### How the pressure sets the volume per atom of NaNb2FeO6 (P4/mmm)

In this example, the question is at which pressure the volume per atom of NaNb2FeO6 (P4/mmm) reaches 12.42 Å³, within 0.06 Å³. To answer it, we run calculations with PET-OMat-S in UPET 0.3.1. For this question, the allowed settings are 0, 2.5, 5 and 10 GPa. A run at any other setting is not possible.

As a first run, we take 0 GPa. This gives 12.90 Å³.
So far the value is too high. Since pressure lowers the volume per atom, the next setting should lie on the side this points to, so we try 2.5 GPa. It gives 12.72 Å³.
Next, we draw a straight line through the last two points. It meets the target near 6.7 GPa, so we run at 5 GPa, the closest setting, and get 12.56 Å³.
Right direction, not far enough. So the next setting is 10 GPa, and the result is 12.24 Å³.
Here no available setting hits the target. Between 5 GPa and 10 GPa, two neighbours, the results fall on either side of 12.42 Å³, and both miss the tolerance. The nearest result comes from 5 GPa: 12.56 Å³. A straight-line estimate puts the target at about 7.2 GPa.